Screening crystals of space group P6_3mc for a target mean nearest-neighbour distance

The task is to find, among 13 crystals of space group P6_3mc, one whose mean nearest-neighbour distance is 1.761 Å, within 0.050 Å. I calculate candidates one by one with r2SCAN in GPAW.

The table below lists the mean atomic mass of each candidate, which is already known.

| candidate | mean atomic mass (u) |
|---|---|
| MoN | 55.0 |
| CdPbSe2 | 119.4 |
| K6ZnTe4 | 73.7 |
| Cd2SeS | 84.0 |
| ZnHgS2 | 82.5 |
| CdHClO | 41.2 |
| SiSn3 | 96.1 |
| RuMoCN | 55.8 |
| Zn3SeS2 | 56.5 |
| KSnBi | 122.3 |
| ZrC | 51.6 |
| Ba3BPO7 | 47.1 |
| HgCdTe2 | 142.1 |

The choice follows a trend from earlier results for crystals of space group P6_3mc: a higher mean atomic mass mostly comes with a larger mean nearest-neighbour distance.

1. KSnBi goes first, at 3.207 Å.
2. The value is too high. Next is CdHClO, with a lower mean atomic mass of 41.2 u, and it gives 1.730 Å.

It falls within the tolerance, so this crystal is the one, found after two runs.